This search goes through 11 crystals that contain silicon to find one with a band gap of 2.910 eV, within 0.200 eV. The band gap is calculated for one candidate at a time, using HSEsol in VASP 6.6.1. Before these calculations, all structures were relaxed with PBEsol.

Here are the candidates with their known mean atomic mass:

```
candidate           mean atomic mass (u)
Ru4Si3Ge (R3)                         70
Si3GeC4 (P3m1)                        26
TiSi2SnO8 (P3m1)                      29
Si5GeSn2 (Cmm2)                       56
TiSi2O6 (C222)                        22
Ca2ZnCoSi4O12 (C2)                    25
Si3Ge4Sn (P-4m2)                      62
CaCoSi2O6 (C2/c)                      25
Si9GeSn2 (P31m)                       47
ZrSi3O8 (Cmmm)                        25
Mg4SiGeSn2N8 (P1)                     34
```

In earlier results for crystals that contain silicon, the crystals with a smaller band gap were mostly the ones with a higher mean atomic mass, so we use the mean atomic mass to guide the search. First up is Ca2ZnCoSi4O12, with a band gap of 4.290 eV. That is too high. The next candidate, Mg4SiGeSn2N8, has a higher mean atomic mass (34 u) and gives 3.047 eV. So this crystal matches within the tolerance, and the search stops here.